### Locating a crystal with a chosen electron–phonon coupling constant among crystals of space group I4/mmm that contain molybdenum

We searched 13 crystals of space group I4/mmm that contain molybdenum for an electron–phonon coupling constant of 0.30 (within 0.01). The electron–phonon coupling constant of each candidate was computed in turn with PBEsol in the unnamed code. The following table collects the Drude plasma energy for each candidate, as obtained in earlier calculations.

\begin{tabular}{lr}
\hline
candidate & Drude plasma energy (eV) \\
\hline
Ta2Mo3 & 7.24 \\
Ta3Mo2 & 7.27 \\
Pd3Mo & 4.70 \\
MoSi2 & 2.43 \\
NbMo2 & 7.46 \\
W2Mo & 7.89 \\
TiMo2 & 6.38 \\
MoGe2 & 2.53 \\
WMo2 & 8.17 \\
VMo2 & 7.42 \\
W3Mo2 & 7.82 \\
TaMo2 & 7.18 \\
Pt3Mo & 5.30 \\
\hline
\end{tabular}

In earlier results for crystals of space group I4/mmm that contain molybdenum, candidates with a higher Drude plasma energy mostly also had a larger electron–phonon coupling constant, so we let the Drude plasma energy steer the search. We begin with TiMo2, whose electron–phonon coupling constant comes out at 0.32. To bring the result down, we pick a crystal with a lower Drude plasma energy, namely Pt3Mo (5.30 eV), and obtain 0.32. Being above the target, this calls for a candidate with a lower Drude plasma energy. MoGe2, at 2.53 eV, gives 0.19. From a linear estimate based on the last two results, the target corresponds to a Drude plasma energy near 4.87 eV. The closest remaining candidate is Pd3Mo (4.70 eV), which yields 0.29. This meets the target of 0.30 within the tolerance, so the search ends with this crystal.